### The share of Ga replaced by Al at which Ga2In3P5 (I-4m2) reaches a given lattice parameter b

At what share of Ga replaced by Al does the lattice parameter b of Ga2In3P5 (I-4m2) come to 5.7093 Å, within 0.0005 Å? This is answered by calculations with HSE06, carried out in VASP 6.6.1. The settings covered by the runs are 0, 25, 50, 75 and 100 %. No other settings can be checked with this data.

A first run is made at 0 %. It gives 5.7057 Å.

The search started at one end of the available settings. That first value is too low, so the remaining candidates all lie on one side, and 50 % comes next. Its result is 5.7091 Å. With 5.7091 Å at 50 %, the target of 5.7093 Å is reached after two runs.